Which of 11 crystals that contain strontium has a minimum direct gap of 1.76 eV, to within 0.09 eV? Calculations with WC in SIESTA, one candidate at a time, answer this. From previous calculations, the formation energy of each candidate is as follows.

| candidate | structure | formation energy (eV/atom) |
|---|---|---|
| BaSrTi2O6 | Amm2 | −3.368 |
| SrSnO3 | R-3c | −2.310 |
| Sr2ZrHfO6 | P4/mmm | −3.497 |
| Sr2MgB2S6 | C2/m | −1.311 |
| SrCdPF | P4/nmm | −1.992 |
| SrZr2SnO6 | Cmmm | −3.098 |
| Sr2SO | R-3m | −2.639 |
| BaSrZr2O6 | Amm2 | −3.508 |
| BaSr2Hf3O9 | Cmmm | −3.653 |
| Sr2Cl2O | Cmmm | −2.780 |
| SrTe | rock salt | −1.853 |

Previous results for crystals that contain strontium point to a trend: a higher formation energy mostly comes with a smaller minimum direct gap. The search follows this trend. The search begins with SrCdPF, giving 1.38 eV. The result is too low. Choosing a lower formation energy, we take SrSnO3, whose formation energy is −2.310 eV/atom, and get 1.80 eV. That makes this the crystal we were after, and the search is complete.